I looked for a formation energy of -1.50 eV/atom, within 0.10 eV/atom, among 16 crystals that contain titanium. Each candidate was calculated in turn, using r2SCAN in VASP. Earlier calculations give the mean nearest-neighbour distance for each candidate:

| candidate | structure | mean nearest-neighbour distance (Å) |
|---|---|---|
| Ti3SiC2 | P6_3/mmc | 2.208 |
| TiNbN2 | Pmm2 | 2.178 |
| Ti2Ta5SiC6 | R3m | 2.227 |
| ZrHfTi2Mo2N6 | Pm | 2.113 |
| NaLaTi2O6 | P4/mmm | 2.084 |
| CaTiPb2O6 | P4mm | 2.071 |
| TiCd2SnO6 | R3 | 2.028 |
| HfTi2Pb3O9 | P-3m1 | 2.103 |
| HfTi2GeO8 | Pmm2 | 1.890 |
| TiSi3O8 | P3m1 | 1.623 |
| NaTiO2 | R-3m | 2.133 |
| TiCo2 | cubic Laves | 2.460 |
| Ti2SnPb3O9 | P4/mmm | 2.128 |
| Hf3TiO8 | Pm-3m | 2.139 |
| TiVWN3 | Imm2 | 2.064 |
| ZrTiWC2 | R3m | 2.166 |

Earlier results for crystals that contain titanium show that those with a larger mean nearest-neighbour distance mostly have a higher formation energy. I used that to pick the next candidate.

I started with HfTi2GeO8, which gave -2.95 eV/atom. The result was below the target. So I went to a larger mean nearest-neighbour distance and chose Ti2SnPb3O9 (2.128 Å). That gave -2.26 eV/atom. A straight line through the two latest results hits the target at a mean nearest-neighbour distance of about 2.390 Å. The best match left is TiCo2, at 2.460 Å, and it gave -0.15 eV/atom. The last two results, on a straight line, call for a mean nearest-neighbour distance near 2.248 Å. Among the remaining crystals, Ti2Ta5SiC6 is closest with 2.227 Å. Its result was -0.74 eV/atom. The result was above the target. So I went to a smaller mean nearest-neighbour distance and chose NaTiO2 (2.133 Å). That gave -2.73 eV/atom. Drawing a straight line through the last two points gives a mean nearest-neighbour distance of roughly 2.191 Å. TiNbN2, at 2.178 Å, is the nearest one left. It gave -1.47 eV/atom. That matches -1.50 eV/atom within the tolerance. This is the one. It took six runs.